The target is a minimum direct gap of 5.932 eV for SiO2 (Cc), with a tolerance of 0.020 eV. The setting varied is pressure, and each point is calculated with PBEsol in Quantum ESPRESSO. Calculations are available only at 0, 2, 4 and 6 GPa.

At 0 GPa, the first calculation yields 5.633 eV. At the end of the range, the first run fell short of the target. That leaves the settings on one side only. With 4 GPa, the result is 5.875 eV. The last step helped but fell short. The run at 6 GPa, further along, gives 5.941 eV. The tolerance is met, and the search concludes. Interpolation between the runs puts the exact value of 5.932 eV at about 5.73 GPa.

All runs described above are listed below in the order they were made.

| pressure (GPa) | minimum direct gap (eV) |
|---|---|
| 0 | 5.633 |
| 4 | 5.875 |
| 6 | 5.941 |